To find which of 12 crystals of space group P4_2nm that contain fluorine has a lattice parameter c within 0.03 Å of 10.33 Å, I calculated the candidates in turn with PBE+U, using VASP 6.6.1. For guidance I used the known mean atomic mass of each candidate, given in this table.

| candidate | mean atomic mass (u) |
|---|---|
| LiZnCoF6 | 27.2 |
| AlFeAgF6 | 33.9 |
| MgCrHgF6 | 43.4 |
| CoNiF6 | 29.0 |
| FeAgRhF6 | 42.3 |
| LiNiRhF6 | 31.4 |
| InNiCuF6 | 39.0 |
| CoNiAgF6 | 37.7 |
| NaCoPtF6 | 43.4 |
| NaVPtF6 | 42.6 |
| LiMnPdF6 | 31.4 |
| CoCuAgF6 | 38.3 |

I chose with one rule in mind: for crystals of space group P4_2nm that contain fluorine, earlier results show the mean atomic mass and the lattice parameter c mostly rise together, so a higher mean atomic mass points to a larger lattice parameter c.

The first crystal I calculated was AlFeAgF6, which gave 9.61 Å. As the last result was too low, the search moved to a higher mean atomic mass and took MgCrHgF6 (43.4 u), giving 10.32 Å. So this one fits, and I did not need to look further.